### Biaxial strain in the (0001) plane and the in-plane stress of MgZn3S4 (P3m1)

We seek the biaxial strain in the (0001) plane at which MgZn3S4 (P3m1) has an in-plane stress of -0.922 GPa, within 0.200 GPa. The answer comes from PET-OMat-S calculations in UPET. Only the settings -1.5, -0.75, +0.75 and +1.5 % are available for runs.

At +1.5 %, the first run yields 1.842 GPa.

The value so far is too high. It is known that more stretching needs more tensile stress. The next run therefore used -0.75 % and gave -1.034 GPa.

This is within the tolerance, and the search ends.